We run VASP with r2SCAN at several values of the pressure until the minimum direct gap of Cu2O (Pn-3m) lies within 0.010 eV of 1.023 eV. The setup permits runs at 0, 4, 8, 12 and 16 GPa. No intermediate or further settings enter the calculation.

We start at 0 GPa and obtain 0.770 eV. The first run uses the outermost setting and returns a value that is too low, so every remaining candidate lies on one side of it. The next run uses 4 GPa and gives 0.839 eV. A straight line through the last two runs reaches the target at about 14.7 GPa. The nearest available setting is 16 GPa, and it gives 1.024 eV. The result meets the target of 1.023 eV within the tolerance, so the search stops here.

The table that follows gives the complete list of runs, ordered as we perform them.

```
pressure (GPa)  minimum direct gap (eV)
0                                 0.770
4                                 0.839
16                                1.024
```